# Ni4B3 (C2/c): adjusting the biaxial strain in the (100) plane to obtain a set mean nearest-neighbour distance

For Ni4B3 (C2/c), the biaxial strain in the (100) plane was varied to bring the mean nearest-neighbour distance to 1.930 Å, within 0.003 Å. Each run was a PET-OMAD-S calculation in UPET. Because runs were possible at -3, -1.5, 0, +1.5 and +3 % only, the search was restricted to this set of settings.

A first run was made at 0 %. It gave 1.967 Å.

At this point the value was too high. From physics, stretching a crystal usually moves its atoms apart. Following this, −3 % was run next and gave 1.931 Å. This was within the tolerance of the target, so the search ended.